Candidate search for a specified effective hole mass among crystals that contain lead

Among 10 crystals that contain lead, a crystal with an effective hole mass of 0.5 mₑ, within 0.1 mₑ, was sought. Candidates were calculated one after another using PBE in CP2K.

Values of minimum direct gap for each candidate, taken from earlier calculations, were as follows.

```
candidate            minimum direct gap (eV)
SnPb4Te5 (I4/mmm)                        0.6
SiGe2PbS5 (Cm)                           1.2
Pb2SeS (Pmm2)                            0.5
K2SnPbBr6 (P4/mmm)                       1.0
HgPb3Se4 (R-3m)                          0.4
La2SnPbO6 (I4/m)                         1.8
MgPbS2 (R3m)                             1.4
Rb2SnPbBr6 (P4/mmm)                      1.0
Ge2PbC3 (P3m1)                           1.0
Sc2ZrPbO6 (Pmn2_1)                       3.0
```

For crystals that contain lead, earlier results indicated that effective hole mass mostly rose with minimum direct gap, with a larger minimum direct gap giving a larger effective hole mass. Candidates were chosen accordingly. The search began with Ge2PbC3, whose effective hole mass came out as 0.3 mₑ. To bring the value up toward the target, SiGe2PbS5 was taken next for its larger minimum direct gap of 1.2 eV. The result was 0.5 mₑ. This crystal met the tolerance, and the search ended with it. In total, two runs were made.